Target: a bulk modulus of 235.5 GPa ± 7.0 GPa. Candidates: 13 crystals that contain hafnium. Method: WC, SIESTA 5.4.2, one candidate per run.

For each candidate, the volume per atom is already available from previous calculations, as follows.

| candidate | structure | volume per atom (Å³) |
|---|---|---|
| CsHfTlF6 | P3m1 | 17.45 |
| HfWO5 | Pmma | 12.51 |
| HfC | zinc blende | 15.64 |
| HfC | rock salt | 12.27 |
| HfO2 | rutile | 12.41 |
| HfRuTe | half-Heusler | 20.47 |
| HfN | WC type | 11.77 |
| HfRu | CsCl type | 16.59 |
| HfGeO4 | I-4m2 | 12.51 |
| HfTiPb2O6 | Amm2 | 13.35 |
| HfZnCu2 | Heusler | 13.97 |
| HfVF6 | Fm-3m | 16.35 |
| HfO2 | P4_2/nmc | 10.90 |

Among crystals that contain hafnium, earlier calculations indicate that a larger volume per atom usually goes with a lower bulk modulus, and the search is guided accordingly. The first candidate is HfC (zinc blende), and its bulk modulus comes out at 168.8 GPa. The result falls short of the target. The next candidate therefore has a smaller volume per atom: HfWO5 (12.51 Å³), which gives 208.9 GPa. Since the value lies below the target, HfN is chosen for its smaller volume per atom of 11.77 Å³. Its result is 256.1 GPa. On a linear estimate the target corresponds to a volume per atom of about 12.09 Å³. Among those left, HfC (rock salt) lies closest with 12.27 Å³. Its result is 255.1 GPa. Too high. Moving to a larger volume per atom, the search takes HfO2 (rutile), whose volume per atom is 12.41 Å³, and obtains 232.4 GPa. This crystal meets the target of 235.5 GPa, which concludes the search after five runs.